Looking for the biaxial strain in the (0001) plane that puts the in-plane stress of In6As5P (P3m1) at −1.366 GPa to within 0.300 GPa, using PET-OMAD-S calculations in UPET. The available settings are limited to -2.4, -1.2, +1.2 and +2.4 %, and the answer must be sought among these.

The first run, at +1.2 %, gives 1.359 GPa. With the value too high and knowing that more stretching needs more tensile stress, we step over to −2.4 %. That run gives −2.867 GPa. Going by a linear estimate, about −1.1 %. The nearest setting is −1.2 %, giving −1.389 GPa. This falls within the tolerance of the target, and the search ends after three runs.